For AlAgS2 (P3m1), the biaxial strain in the (10-10) plane giving a minimum direct gap of 2.398 eV within 0.010 eV is searched for, using r2SCAN as implemented in the unnamed plane-wave code. The settings considered here are restricted to -1, -0.5, 0, +0.5 and +1 %.

An initial run is made at -1 % and results in 2.503 eV. The first calculation used the setting at one end of the range and gave a value above the target. The search was accordingly restricted to the remaining side, where -0.5 % yielded 2.455 eV. From a straight line through the two most recent results, the target is expected at about +0.09 %. The run is made at 0 %, the nearest available setting, and gives 2.396 eV. The result is therefore sufficiently close to the target of 2.398 eV, and no further runs were needed.